The aim was to find, among 11 crystals of space group P4/mmm, a crystal whose volume per atom is 15.20 Å³ to within 0.40 Å³. Each candidate was calculated separately using r2SCAN in the unnamed plane-wave code. Below, the candidates are listed with their mean atomic mass, known in advance.

\begin{tabular}{lr}
\hline
candidate & mean atomic mass (u) \\
\hline
Al5Mo3 & 52.8 \\
Lu2Ga8Cu & 88.3 \\
NiPdSn4 & 106.7 \\
KLaNb2O6 & 46.0 \\
Ca2Co2O5 & 30.9 \\
Zr2HfTiN4 & 58.1 \\
In2Ag & 112.5 \\
Ti2AlPt & 79.4 \\
Cs2TaNbO6 & 63.6 \\
LiZnPt2 & 115.6 \\
Ba2HfPbO6 & 75.6 \\
\hline
\end{tabular}

Among crystals of space group P4/mmm, a higher mean atomic mass has generally gone together with a larger volume per atom in earlier results. The selection here is guided accordingly. The first candidate is Lu2Ga8Cu, with a calculated volume per atom of 17.56 Å³. Since the result is above the target, I chose a crystal with a lower mean atomic mass, namely Ba2HfPbO6 (75.6 u), which gave 15.12 Å³. With this result, the crystal sought has been found, after two runs.